Which of 10 crystals of space group C2/m has a minimum direct gap of 2.57 eV, within 0.09 eV? The minimum direct gap is calculated for one candidate at a time with LDA in VASP 6.6.1. All structures had first been relaxed with PBE+D3(BJ). The properties were then calculated with another method.

The table below lists the mean atomic mass of each candidate, which is already known.

| candidate | mean atomic mass (u) |
|---|---|
| Sn3Se4S2 | 82 |
| Sb2S3 | 68 |
| InS | 73 |
| GaTe | 99 |
| MgCdCl4 | 46 |
| HfSn4S10 | 65 |
| NbBiI8 | 132 |
| NaBiCl4 | 62 |
| NbBiBr8 | 94 |
| PtSnS4 | 74 |

To decide which candidate to try, we use what is known about crystals of space group C2/m. Earlier results show that those with a higher mean atomic mass mostly have a smaller minimum direct gap.

1. Starting with NbBiI8, we obtain 0.36 eV.
2. The value is short of the target, so a crystal with a lower mean atomic mass comes next. For NbBiBr8, with 94 u, the result is 0.41 eV.
3. This is too low, so the next candidate should have a lower mean atomic mass. We take MgCdCl4, whose mean atomic mass is 46 u. It gives 3.78 eV.
4. From the last two results, a straight line points to a mean atomic mass near 63 u. NaBiCl4 is nearest among those left, with 62 u, and gives 2.60 eV.

This crystal meets the target of 2.57 eV within the tolerance. The search ends here, after four runs.